At which share of As replaced by Ge does the distance to the site's neighbours of TlBAsP (R3m) come to 2.2006 Å, within 0.0020 Å? The question is addressed by calculations with PET-OMAD-S, carried out in UPET. Because the runs were restricted to 0, 7.69, 14.29 and 25 %, intermediate settings are not considered here.

Starting at 0 %, the calculation returns 2.2502 Å. Because the opening run at the extreme end of the range already produced a value above the target, the search could move in one direction only. At 7.69 % the result was 2.2062 Å. The last step moved in the right direction but not far enough. A run further on, at 25 %, gives 2.1730 Å. The runs at 7.69 % and 25 % fall on either side of the target. A run at 14.29 %, between them, gives 2.2019 Å. The result is close enough to the target value of 2.2006 Å, so the search ends after four runs. An interpolation between the calculated points places exactly 2.2006 Å at about 14.77 %.